**Matching a target mean nearest-neighbour distance within crystals of two elements**

The aim is to find, among 16 crystals of two elements, a crystal whose mean nearest-neighbour distance is within 0.03 Å of 2.09 Å. Each candidate is calculated in turn with revPBE in VASP. The mean atomic mass of each candidate is already known:

```
candidate  structure  mean atomic mass (u)
TaMo       CsCl type                138.45
WMo        CsCl type                139.90
RuSi2       fluorite                 52.41
TiSi            Cmmm                 37.98
NiAs3           Im-3                 70.86
Ni3Pt          Fm-3m                 92.79
HfO2          P2_1/c                 70.16
Si2Ge           P3m1                 42.93
ScPt       CsCl type                120.02
Si3Ge           P3m1                 39.22
ZrC        rock salt                 51.62
ZrB2          P6/mmm                 37.61
SiGe            R-3m                 50.36
SiGe7           Amm2                 67.06
HfO2        fluorite                 70.16
Y2O3           P-3m1                 45.16
```

Since earlier results for crystals of two elements show that a higher mean atomic mass mostly goes with a larger mean nearest-neighbour distance, the choice follows this trend.

1. First, NiAs3 is calculated, giving 2.42 Å.
2. The value exceeds the target, so ZrB2, with a lower mean atomic mass of 37.61 u, comes next and gives 2.08 Å.

This crystal matches the target of 2.09 Å within tolerance and is the one sought, found after two runs.